Searching among crystals that contain lead for a prescribed volume per atom

To identify which of 8 crystals that contain lead reaches a volume per atom of 28.7 Å³ within 0.5 Å³, the volume per atom is calculated candidate by candidate with MS2 as implemented in VASP 6.6.1. For all candidates the mean atomic mass is available beforehand, as given below.

```
candidate    structure  mean atomic mass (u)
Sc3PbB           Pm-3m                 70.58
Li2MgPb        Heusler                 61.35
Sr6SnPbO2        Fm-3m                 88.36
Li2PbBiN          P4mm                 88.81
ScNbPb2O6         Pmm2                 64.83
HgPb3Te4         Pm-3m                166.57
SnPbTe2           R-3m                145.28
SiPb       zinc blende                117.64
```

The choice of candidates was guided by earlier results for crystals that contain lead, according to which those with a higher mean atomic mass mostly show a larger volume per atom.

Calculation of Li2PbBiN as the first candidate yields 18.8 Å³. To raise the result, a crystal with a higher mean atomic mass is selected: SnPbTe2 (145.28 u). Its calculation yields 32.2 Å³. This result is too high, so a crystal with a lower mean atomic mass is taken next: SiPb, with a mean atomic mass of 117.64 u. It gives 30.2 Å³. After three runs, the search was concluded without a match. A mean atomic mass between 88.81 u and 117.64 u is indicated for the sought crystal by the guiding rule and the data collected, but no untried candidate lies within that range. The nearest result was that of SiPb, 30.2 Å³.